Biaxial strain in the (100) plane needed for a given effective hole mass in VAgSeO5 (Pbcm)

At what biaxial strain in the (100) plane is the effective hole mass of VAgSeO5 (Pbcm) equal to 2.554 mₑ, within 0.070 mₑ? PBEsol calculations in VASP 6.6.1 give the answer. The search is limited to -1.5, -0.75, 0, +0.75 and +1.5 %, as runs at other settings are not possible.

At 0 % the result is 3.190 mₑ. That is too high, and one run does not show which way to go. A second run at +0.75 % gives 3.557 mₑ.

A linear estimate from the last two runs puts the target near −1.30 %. The closest setting, −1.5 %, gives 2.563 mₑ. Close enough to the target. Search finished after three runs.